## Which of the crystals that contain gallium meets a set effective electron mass

We search 14 crystals that contain gallium for one with an effective electron mass of 0.079 mₑ, within 0.006 mₑ, computing candidates one by one with LDA in GPAW. Before these calculations, the crystal structures were relaxed with r2SCAN+D3(BJ).

Known values of the band gap, taken from earlier calculations, are given for all candidates in the table.

| candidate | band gap (eV) |
|---|---|
| GaSe (P6_3mc) | 0.73 |
| Ga2InSe3 (Cm) | 0.42 |
| GaTe (C2/m) | 0.87 |
| GaSe (R3m) | 0.74 |
| Ga4TeSeS2 (Cm) | 0.86 |
| Al2GaTe3 (C2/m) | 1.28 |
| GaInS2 (C2/m) | 0.91 |
| Ga6Se5S (Cm) | 0.85 |
| GaInS2 (P6_3mc) | 0.83 |
| GaIn3Se3S (Pm) | 0.35 |
| GaInSeS2 (Cmc2_1) | 1.25 |
| Ga2TeSe (P3m1) | 0.40 |
| AlGa2InO6 (Cm) | 2.24 |
| Ga4Se3S (Cm) | 0.92 |

The choice is guided by earlier results for crystals that contain gallium: where the band gap is larger, the effective electron mass is mostly larger as well. Starting from GaInSeS2, the calculated effective electron mass is 0.153 mₑ. Too high. Moving to a smaller band gap, we try Ga2TeSe (0.40 eV) and get 0.109 mₑ. The value lies above the target. Next is GaIn3Se3S, whose band gap of 0.35 eV is smaller, and it gives 0.083 mₑ. The search is therefore over: this crystal meets 0.079 mₑ.